Sought: the strain along [111] under uniaxial stress that brings the minimum direct gap of BP (zinc blende) to 3.36 eV, within 0.02 eV. Each run uses TPSS in Quantum ESPRESSO. Geometries come from a prior relaxation with PBEsol. The available settings are -3, -2, -1 and 0 %. No other setting can be run.

The search begins at 0 %, with a result of 3.70 eV. The opening run, at the extreme setting, gave a value above the target. That leaves settings on a single side, and −1 % came next, with a result of 3.59 eV. A straight line through the last two runs reaches the target at about −3.1 %. The nearest available setting, −3 %, gives 3.35 eV. That result is within the tolerance, and the search stops after three runs.

All runs are collected in the following table in the order they were carried out.

<table>
<tr><th>strain (%)</th><th>minimum direct gap (eV)</th></tr>
<tr><td>0</td><td>3.70</td></tr>
<tr><td>−1</td><td>3.59</td></tr>
<tr><td>−3</td><td>3.35</td></tr>
</table>